## GaAlAs2 (R3m): volume per atom against pressure

The workflow varies the pressure for GaAlAs2 (R3m). It stops when the calculated volume per atom is within 0.030 Å³ of 23.133 Å³. All runs use MACE-MPA-0 in MACE 0.3.16. Only the settings 0, 0.5, 1, 1.5 and 2 GPa are available for runs.

The starting setting is 0.5 GPa. The calculated value there is 23.370 Å³. The current value is too high. It is known that pressure lowers the volume per atom. The search therefore moves to 1.5 GPa, which gives 23.078 Å³. One result at 0.5 GPa and one at 1.5 GPa lie on either side of the target. A run at 1 GPa falls between these settings. Its result is 23.221 Å³. The results for the neighbouring settings 1 GPa and 1.5 GPa enclose the target of 23.133 Å³. Both lie outside the tolerance. The workflow reports 1.5 GPa as the closest, with 23.078 Å³. A straight line through the two results crosses the target at about 1.31 GPa.